### Screening films that contain germanium for a target ionisation energy

Among 12 films that contain germanium, we seek one with an ionisation energy of 9.56 eV ± 0.10 eV, computing candidates in turn with HSE06 using the unnamed code. Before these calculations, each structure was relaxed with PBEsol.

Each candidate's band gap, taken from earlier calculations, is listed in the table.

\begin{tabular}{lrrr}
\hline
candidate & crystal structure & film & band gap (eV) \\
\hline
GeO2(0001) & P3\_121 & 9.5 Å & 5.2 \\
TiPtGe(110) & half-Heusler & 10.5 Å & 0.4 \\
ZnCd3Ge4N8(010) & – & 14 Å, Zn at the surface & 2.2 \\
GeSn2N4(010) & P2\_1/m & 8.3 Å & 1.1 \\
GeTe2O6(010) & P2\_1/c & 13.8 Å & 3.9 \\
Ge3Cl(111) & – & 10 Å, H-capped, Cl at the surface & 1.0 \\
Cd3HgGe4N8(010) & – & 14 Å, Hg at the surface & 2.1 \\
TiNiGe(110) & – & 8 Å, Ge at the surface & 0.4 \\
Hg5Ge3Pb2S5(11-20) & – & 9 Å, Pb at the surface & 0.9 \\
LiGeBO4(100) & I-4 & 6.8 Å & 4.3 \\
MgCd3Ge4N8(010) & – & 14 Å, Mg at the surface & 2.3 \\
Ge3Br(111) & – & 10 Å, H-capped, Br at the surface & 1.0 \\
\hline
\end{tabular}

Earlier results show that films that contain germanium with a larger band gap mostly have a higher ionisation energy. The selection follows this trend. The first candidate, LiGeBO4(100), gives 6.97 eV. To raise the result, the next candidate has a larger band gap: GeO2(0001) at 5.2 eV, yielding 9.54 eV. GeO2(0001) meets the target with 9.54 eV, after two runs.